One at a time, 10 crystals of three elements are calculated with PBE in GPAW until one has an effective electron mass of 0.37 mₑ, within 0.03 mₑ.

Earlier calculations supply the following values of band gap:

```
candidate  structure  band gap (eV)
ZrGe2N4          R3m           0.75
ZnTeO4          Pnma           1.10
Al2TlP3        I-4m2           1.07
RbGeI3        P2_1/m           2.34
GePb2O6           C2           0.33
LiInS2           R3m           0.66
SrCaO2          R-3m           3.45
CaRh2O4       spinel           1.15
HfNF          Pmn2_1           2.75
SiAs2O7       P6_3/m           2.90
```

Earlier results for crystals of three elements show that those with a larger band gap mostly have a larger effective electron mass. This guides the choice.

First comes HfNF, which gives 0.88 mₑ. The value is too high, so Al2TlP3 is tried next for its smaller band gap of 1.07 eV. It gives 0.12 mₑ. The value is too low, so CaRh2O4 is tried next for its larger band gap of 1.15 eV. It gives 1.02 mₑ. This is above the target. A candidate with a smaller band gap should help, and ZnTeO4 has one, at 1.10 eV. Its result is 0.36 mₑ. This is the crystal that was looked for, and the search ends.